This search looks for the pressure that brings the band gap of ZrHf2O6 (P-3m1) to 3.514 eV within 0.005 eV. All runs use PBEsol in the unnamed code. We can run the calculations at 0, 2.5, 5 and 10 GPa, and at no other settings.

The first run, at 0 GPa, gives 3.499 eV.
Too low at the extreme setting means the remaining settings are all on one side. The next run uses 2.5 GPa and returns 3.523 eV.
Neither 0 GPa nor 2.5 GPa is close enough, although these neighbouring settings give results on either side of 3.514 eV. Of the two, 2.5 GPa is closer, at 3.523 eV. A linear estimate between them reaches the target at roughly 1.6 GPa.